# Matching a chosen effective hole mass within crystals of four elements

The question is which of 11 crystals of four elements has an effective hole mass of 1.504 mₑ, to within 0.050 mₑ. The effective hole mass is calculated for one candidate at a time with r2SCAN+D4 in VASP 6.6.1. The crystal structures had been relaxed beforehand with r2SCAN+D3(BJ). Earlier calculations give the following values of minimum direct gap for the candidates.

```
candidate          minimum direct gap (eV)
AlGa2BN4 (Pmm2)                        2.7
La2SeCl2F2 (R-3m)                      3.1
In4TeSeS2 (Cm)                         1.0
BiSbTeSe2 (R3m)                        0.8
AgBiPCl (R3m)                          1.5
GaInSeS (Cm)                           2.0
GaIn3Se3S (Cm)                         0.9
BiSb3Te5Se (Cm)                        0.3
BaP2H4O4 (Ccce)                        5.7
Bi3SbTe4S2 (Cm)                        0.6
Sb2TeSeS (R3m)                         0.8
```

Among crystals of four elements, a larger minimum direct gap has mostly gone with a larger effective hole mass in earlier results. The search uses this as a guide.

First up is Bi3SbTe4S2, which gives 0.192 mₑ. The value falls short, so we pick BaP2H4O4, with a larger minimum direct gap of 5.7 eV. Result: 1.511 mₑ. That matches the target of 1.504 mₑ. Search closed after two runs.